To identify which of 9 crystals that contain copper reaches a Drude plasma energy of 6.559 eV within 0.060 eV, the Drude plasma energy is calculated candidate by candidate with LDA as implemented in SIESTA.

The following table lists the candidates together with their volume per atom, taken from earlier calculations.

```
candidate          volume per atom (Å³)
In2CuAu (P-3m1)                   19.32
AlCuAg (P3m1)                     14.09
CuAuSn2 (P-3m1)                   19.73
Al2Cu (CdI2 type)                 13.86
CuAgRu (P3m1)                     13.53
CuPt2 (CdI2 type)                 13.59
Cu3Pt (Pmmm)                      11.95
CuPt (R-3m)                       13.09
ScCu (CsCl type)                  15.67
```

In earlier results for crystals that contain copper, crystals with a larger volume per atom were mostly found to have a higher Drude plasma energy, and this was taken into account in choosing the next candidate.

Calculation of In2CuAu as the first candidate yields 8.385 eV. The value is too high, and AlCuAg, having a smaller volume per atom of 14.09 Å³, is therefore examined. It gives 7.801 eV. To lower the result, a crystal with a smaller volume per atom is selected: Cu3Pt (11.95 Å³). Its calculation yields 6.590 eV. This crystal is therefore the one that was sought, and the search was concluded after three runs.